**Finding a target lattice parameter a among crystals of space group R-3m that contain selenium**

Question: which of these 9 crystals of space group R-3m that contain selenium reaches a lattice parameter a of 4.0602 Å, within 0.0200 Å? We answer it with vdW-DF-C09 in SIESTA, one candidate per run.

The mean atomic mass of each candidate is already known. It is listed below.

| candidate | mean atomic mass (u) |
|---|---|
| Sb10Se3 | 112 |
| Bi2Se3 | 131 |
| CsBiSe2 | 125 |
| CsYSe2 | 95 |
| CsLaSe2 | 107 |
| CsScSe2 | 84 |
| Ga2Se3 | 75 |
| NaGaSe2 | 63 |
| GaInSe2 | 86 |

Among crystals of space group R-3m that contain selenium, the lattice parameter a is mostly larger where the mean atomic mass is higher. This is known from earlier results. We choose candidates with it in mind.

1. First we calculate CsYSe2. Its lattice parameter a is 4.1835 Å.
2. Too high. We move to a lower mean atomic mass and choose CsScSe2, whose mean atomic mass is 84 u. The result is 3.9912 Å.
3. A straight line through the last two results reaches the target at a mean atomic mass of about 88 u. The nearest remaining candidate is GaInSe2, with 86 u. We get 4.0620 Å.

This value is close enough to 4.0602 Å. We have found our crystal.